You vary the share of Ca replaced by Sr for CaF2 (fluorite) until its bulk modulus comes to 83.45 GPa within 0.70 GPa. The calculations run in VASP 6.6.1 with PBEsol. You can run the calculation only at 0, 25, 50, 75 and 100 %.

You start at 50 % and obtain 79.87 GPa.

Too low, and with only one point you cannot tell the direction. The next run, at 0 %, gives 87.68 GPa.

A straight line through the two latest points meets the target at roughly 27 %. At 25 %, the nearest setting, the result is 83.54 GPa.

This lies within the tolerance, so the search stops.